Runs with HSE06@PBE in GPAW search for the biaxial strain in the (001) plane that brings the minimum direct gap of MgS (rock salt) to 4.979 eV, within 0.020 eV. All crystals were relaxed with PBEsol first. Runs are possible only at -1.5, -0.75, 0, +0.75 and +1.5 %.

A first calculation at +0.75 % returns 4.853 eV.

Below target. A second run at +1.5 % is needed to see the direction, and it gives 4.741 eV.

From the last two runs, a linear estimate gives roughly -0.09 %. 0 % is the nearest setting on offer, and it yields 4.966 eV.

Close enough to 4.979 eV. The search stops after three runs.